Using LAMMPS 22 Jul 2025 with MEAM, we vary the strain along [1-100] under uniaxial stress for AlN (wurtzite) until its mean nearest-neighbour distance comes to 1.8870 Å, within 0.0003 Å. Only the settings -3, -1.5, 0, +1.5 and +3 % can be computed, and the search is restricted to them.

At 0 %, the first result is 1.8930 Å.

Setting −3 % is tried next and gives 1.8871 Å. The choice follows from the last result being too high, since stretching a crystal usually moves its atoms apart. This is within the tolerance, so the search stops here.